**Crystals of two elements: selection by maximum zone-centre phonon frequency without LO shift**

The task is to find, among 12 crystals of two elements, one with a maximum zone-centre phonon frequency without LO shift of 2247 cm⁻¹ to within 70 cm⁻¹. Candidates are calculated one by one with Tersoff in LAMMPS 22 Jul 2025.

The mean atomic mass of each candidate is already known and is listed below.

```
candidate      mean atomic mass (u)
SiC2 (P-3m1)                     17
Si5Ge9 (R3m)                     57
Si3Ge2 (C2/m)                    46
SiGe5 (I-4m2)                    65
Si3Ge7 (R3m)                     59
GaAs (Pa-3)                      72
Si9C (R3m)                       26
Si7Ge (Cm)                       34
Si2Ge (P3m1)                     43
Si3C5 (P-43m)                    18
SiGe2 (C2/m)                     58
Si3Ge (P-4m2)                    39
```

For crystals of two elements, earlier calculations indicate that the maximum zone-centre phonon frequency without LO shift is mostly lower where the mean atomic mass is higher. The selection of candidates follows this trend.

The first calculation, for Si3Ge, yields 518 cm⁻¹.

The result falls short of the target. The next candidate is therefore SiC2, whose mean atomic mass is lower at 17 u, and it yields 2277 cm⁻¹.

With the target of 2247 cm⁻¹ met within the tolerance, the search ends here, after two runs, with this crystal.